The search covers 11 crystals that contain phosphorus and seeks a volume per atom of 14.31 Å³, within 0.40 Å³. The volume per atom of each candidate is calculated separately with PET-MAD-S 1.6 in UPET 0.3.1. The following table gives the known mean atomic mass of every candidate.

| candidate | structure | mean atomic mass (u) |
|---|---|---|
| Ag10P2S8ICl3 | Cm | 67.9 |
| Mg5ZnBiAsP2 | Amm2 | 53.3 |
| Nb2AsP | P1 | 72.9 |
| InBAsP | P3m1 | 57.9 |
| In8Sb3As2P3 | P3m1 | 95.4 |
| Al4Sb3P | Pmm2 | 63.0 |
| In7P3N4 | R3m | 68.0 |
| In4BiP3 | I4mm | 95.1 |
| Ag3SnP7 | P2_1/m | 59.9 |
| InP | zinc blende | 72.9 |
| B2SbP | P-4m2 | 43.6 |

Among crystals that contain phosphorus, a higher mean atomic mass mostly goes with a larger volume per atom, according to earlier results. The search makes use of this.

For In4BiP3, the first candidate, the calculation gives 25.53 Å³.

The result lies above the target. The search therefore moves to InBAsP, whose mean atomic mass is lower at 57.9 u, and obtains 19.33 Å³.

Because the result is too high, B2SbP is calculated next. Its mean atomic mass of 43.6 u is lower, and it yields 14.58 Å³.

This crystal fulfils the condition, which concludes the search.